The aim is a minimum direct gap of 3.54 eV, within 0.20 eV, among 14 crystals of space group Imm2. Each candidate gets its own G0W0@PBE calculation in VASP. The geometries used here come from an earlier relaxation with PBEsol. Below, each candidate with its mean atomic mass, which is known beforehand.

| candidate | mean atomic mass (u) |
|---|---|
| Si5Sn | 43.19 |
| Al2GaAsP2 | 43.43 |
| NaNO2 | 17.25 |
| Ga2InP3 | 57.86 |
| Ga3SbAsP | 72.80 |
| Al3Ga2As3P2 | 50.71 |
| ScAl2InO6 | 30.97 |
| SrTi2PbO6 | 48.65 |
| LaScAl2O6 | 33.38 |
| LiNO2 | 13.24 |
| KNO2 | 21.28 |
| ScAlInN3 | 38.13 |
| AgNO2 | 38.47 |
| Si2Ge | 42.93 |

Earlier results for crystals of space group Imm2 show that those with a higher mean atomic mass mostly have a smaller minimum direct gap. This guides the choice among the candidates.

Starting with Si5Sn, the result is 1.08 eV. Below target, so the next pick is KNO2, whose mean atomic mass, 21.28 u, is lower. Result: 6.99 eV. A linear estimate from the last two results places the target near a mean atomic mass of 34.07 u. The closest remaining candidate is LaScAl2O6 (33.38 u), which gives 6.03 eV. Above target, so the next pick is AgNO2, whose mean atomic mass, 38.47 u, is higher. Result: 3.64 eV. That matches the target within tolerance, and the search ends with this crystal.